The aim is to find the share of In replaced by Al at which the density of GaInN2 (R-3m) reaches 7.80 g/cm³, within 0.10 g/cm³, using PBE calculations in the unnamed plane-wave code. The available settings are 0, 33.3, 66.7 and 100 %, and runs at settings in between are not possible.

A first run at 66.7 % comes out at 6.46 g/cm³. Since the value is too low and a single run gives no direction, 100 % is tried next, with a result of 5.70 g/cm³.

A straight line through the last two runs reaches the target at about 8 %. The nearest available setting is 0 %, which gives 7.76 g/cm³. The search is complete after three runs, since the value meets the tolerance.

For reference, all runs carried out so far are collected here in the order they were made.

| share replaced (%) | density (g/cm³) |
|---|---|
| 66.7 | 6.46 |
| 100 | 5.70 |
| 0 | 7.76 |